Matching a target mean nearest-neighbour distance within crystals that contain fluorine

This search covered 10 crystals that contain fluorine and sought a mean nearest-neighbour distance of 2.7016 Å, within 0.0400 Å. Each candidate was calculated individually with revTPSS using VASP 6.6.1. The table below gives the known mean atomic mass of each candidate.

| candidate | structure | mean atomic mass (u) |
|---|---|---|
| Li2ClF | P4/mmm | 17 |
| NaHF2 | R-3m | 15 |
| Cs2YAgF6 | Fm-3m | 58 |
| LiPtF6 | R-3 | 40 |
| AlF3 | R-3c | 21 |
| RbF | rock salt | 52 |
| GaF3 | R-3c | 32 |
| BaF2 | fluorite | 58 |
| CaF2 | fluorite | 26 |
| MgF2 | fluorite | 21 |

Previous results on crystals that contain fluorine showed the mean atomic mass and the mean nearest-neighbour distance mostly rising together, those with a higher mean atomic mass having a larger mean nearest-neighbour distance. This guided the search.

The first candidate was AlF3, with a calculated mean nearest-neighbour distance of 1.8119 Å. As the result was too low, BaF2 followed, with a higher mean atomic mass of 58 u. It gave 2.6984 Å. This value fell within the tolerance, so the crystal was accepted and the search was concluded.